Search over uniaxial strain along x for HfSi2 (Cmcm), target volume per atom 16.15 Å³ within 0.06 Å³, using PBEsol in the unnamed plane-wave code. Only -5.13, 0, +0.65 and +2.01 % are available as settings.

First run at -5.13 %: 15.05 Å³. Value too low. Because stretching a crystal usually gives it more volume, the search moves to +0.65 %. Result: 15.97 Å³. The last two points, joined by a straight line, give about +1.78 %. Closest available is +2.01 %, giving 16.19 Å³. That meets the target of 16.15 Å³ within tolerance after three runs. Search complete.